Which of these 11 crystals that contain zinc comes to an effective hole mass of 1.205 mₑ, within 0.040 mₑ? Each is calculated in turn with vdW-DF-C09 using SIESTA 5.4.2.

For each candidate, the band gap is already known from previous calculations:

```
candidate      structure  band gap (eV)
CdZnS2              P3m1           1.35
ZnS               P6_3mc           2.28
Zn2GeO4           spinel           1.32
MgZn2CdO4             Pm           0.86
Li2ZnSnS4          I-42m           1.66
Zn2HgTe3           I-4m2           0.43
SrZn2P2            P-3m1           0.86
Mg3ZnO4             C2/m           3.21
Zn2TeSe             P3m1           0.71
SrCaZnWO6             Pc           3.08
ZnAg2GeTe2Se2         P1           0.41
```

Earlier results for crystals that contain zinc show that those with a larger band gap mostly have a larger effective hole mass. This guides the choice among the candidates.

First comes Zn2TeSe, whose effective hole mass is 0.238 mₑ. Too low. The next candidate should have a larger band gap, so we take SrCaZnWO6 (3.08 eV). Its result is 0.925 mₑ. This is too low, so a crystal with a larger band gap is next: Mg3ZnO4, with 3.21 eV. It gives 1.216 mₑ. With a value this close to the target of 1.205 mₑ, this crystal is the answer, found after three runs.